To establish the biaxial strain in the (001) plane that gives Zr3Hf2O10 (I4/mmm) a mean nearest-neighbour distance of 2.172 Å (tolerance 0.002 Å), a series of PET-OMAD-S calculations was performed with UPET. Runs are available at -1, 0, +1 and +2 % and at no other settings.

The search started at 0 %, where the value obtained was 2.183 Å.

The current result was too high, and given that stretching a crystal usually moves its atoms apart, the appropriate next setting was −1 %. This run returned 2.171 Å.

The result is within the tolerance, and no further runs were needed. In total the search took two runs.

By interpolation, the precise value of 2.172 Å corresponds to about −0.92 %.